## Search over biaxial strain in the plane normal to [001] for a chosen pressure of SiO2 (rutile)

For SiO2 (rutile), the biaxial strain in the plane normal to [001] is varied until the pressure reaches -5.87 GPa within 0.40 GPa. All runs use LDA in the unnamed code. Runs are available only at the following settings: +0.6, +1.2, +1.8, +2.4 and +3 %.

At +1.2 %, the first run yields -4.23 GPa. +1.8 % is chosen next because the value is too high and stretching a crystal lowers the pressure in it. The calculation returns -6.08 GPa. With -6.08 GPa at +1.8 %, the target of -5.87 GPa is met after two runs. By interpolation, the setting for exactly -5.87 GPa is about +1.732 %.